Matching a wanted shear modulus within crystals of space group Cm that contain nitrogen

The 11 crystals of space group Cm that contain nitrogen are searched for a shear modulus of 38 GPa, within 3 GPa, by calculating one candidate at a time with SevenNet-l3i5 in SevenNet.

Earlier calculations give the following values of volume per atom for the candidates:

```
candidate       volume per atom (Å³)
Sc3Al2InN6                     10.81
Ga5SbAsPN2                     18.40
Ga5Sb2PN2                      19.25
Sc4Al3GaIn2N10                 10.76
Sc2AlGaIn2N6                   13.78
Y4AlGaN6                       15.65
ScAlIn2N4                      14.16
ScAlGa2In2N6                   13.35
Hf2SiGe3N8                     11.18
CrW2MoN4                        9.84
In8PN7                         17.17
```

In earlier results for crystals of space group Cm that contain nitrogen, the shear modulus is mostly lower where the volume per atom is larger. Candidates are chosen accordingly.

For ScAlIn2N4, the first candidate, the shear modulus is 53 GPa. The result is too high, so In8PN7 follows, with a larger volume per atom of 17.17 Å³. It yields 40 GPa. With the result inside the tolerance of the target, this crystal is the one sought. The search took two runs.